Of 11 crystals of three elements, one was sought with a band gap of 9.89 eV, within 0.30 eV. The band gap was calculated candidate by candidate, using HISS+SOC in the unnamed plane-wave code. The calculations started from structures already relaxed with rVV10. Known beforehand, the mean atomic mass of each candidate is listed below.

```
candidate	structure	mean atomic mass (u)
Sc2Te2Se	R-3m	85
Ga2TeSe	Pm	87
HfIn2Se3	P2_1/m	108
H3CCl	P2_1/c	10
Ga4TeSe3	Pm	80
H3CF	P2_1/c	7
Ga2Te2Se	R-3m	95
GePb3Se4	Pm	126
H3CBr	P2_1/c	19
GePbSe2	R3m	109
Ga4Te3Se	Pm	93
```

Previous results for crystals of three elements had shown that the band gap was mostly smaller where the mean atomic mass was higher. This was used to pick candidates. A first calculation on Ga2Te2Se gave a band gap of 0.00 eV. To bring the value up toward the target, a lower mean atomic mass was tried: H3CF, at 7 u, which gave 9.93 eV. Its result lay within the tolerance, so this was the crystal looked for. The search ended after two runs.